I wanted to find the biaxial strain in the (0001) plane at which MgS (P6_3mc) has a density of 2.051 g/cm³, give or take 0.005 g/cm³, and used PET-OMat-S in UPET 0.3.1 to get there. The only settings I can do runs at are -2, -1, 0, +1 and +2 %.

I started at +2 % and got 1.980 g/cm³.
At this point the value is too low. Since stretching a crystal usually lowers its density, I moved to 0 %, which gave 2.026 g/cm³.
The straight line through the last two results hits the target around -1.1 %. The closest setting is -1 %, and that gives 2.050 g/cm³.
That meets the target: at -1 % I get 2.050 g/cm³, after three runs in total.